A maximum atomic spin moment of 0.972 μB, within 0.100 μB, is wanted from one of 14 crystals of four elements. Calculations with BLYP in Quantum ESPRESSO test the candidates one after another. The geometries come from an earlier relaxation with PBEsol. The density of states near the Fermi level of every candidate is known from earlier calculations. The table lists them.

| candidate | structure | DOS within 0.2 eV of the Fermi level (states/eV per atom) |
|---|---|---|
| MnBiSeS | P3m1 | 0.8 |
| Zr2TiMoN4 | P3m1 | 0.7 |
| CoNiSb2O6 | P4mm | 0.4 |
| Ba2TaRuO6 | Fm-3m | 0.4 |
| Fe3NiCuPt | Pm | 0.9 |
| CoNiBi2O6 | P4mm | 0.4 |
| Cs2HfTiBr6 | P-3m1 | 0.3 |
| Cs2HfVBr6 | P-3m1 | 0.4 |
| FeCoCuPd | Pmmm | 0.8 |
| MnWSeS | P3m1 | 0.7 |
| YTiAl2O6 | P4/mmm | 0.2 |
| MnMoSeS | P3m1 | 0.8 |
| Al3CoNiRh | P4mm | 0.5 |
| MnFe3NiPt | Pm | 1.2 |

In crystals of four elements, a higher density of states near the Fermi level tends to come with a larger maximum atomic spin moment. Earlier results show this, and it steers the next pick.

First comes MnFe3NiPt, with a result of 2.557 μB. This lies above the target. We move to a lower density of states near the Fermi level and pick MnBiSeS (0.8 states/eV per atom). It gives 2.728 μB. With MnBiSeS, the value moved away from the target. So the density of states near the Fermi level does not settle the result by itself. We keep searching. Since the value is too high, the next candidate has a lower density of states near the Fermi level. That is Cs2HfTiBr6, with 0.3 states/eV per atom. Its result is 1.216 μB. With a straight line through the last two results, we expect the target near a density of states near the Fermi level of 0.2 states/eV per atom. We take YTiAl2O6 (0.2 states/eV per atom) and get 0.955 μB. The target was 0.972 μB, and this crystal meets it. We stop after four runs.